For ZnAlGaS4 (I-4), the goal is a band gap of 4.15 eV, with a tolerance of 0.01 eV. The setting to vary is the pressure, and each run is an HSE06@PBE calculation in GPAW 26.7.0. The atomic positions and cell shapes were taken from r2SCAN relaxations done beforehand. The available runs cover 0, 0.5, 1 and 2 GPa and nothing in between.

A first run at 0 GPa returns 4.01 eV. The search began at one boundary of the settings, where the value proved too low. Moving to the only side left, it tries 0.5 GPa and finds 4.05 eV.

A linear estimate from the last two results points to about 1.75 GPa. We run the nearest available setting, 2 GPa, and get 4.15 eV. The value meets the target of 4.15 eV within the tolerance. The search is complete after three runs.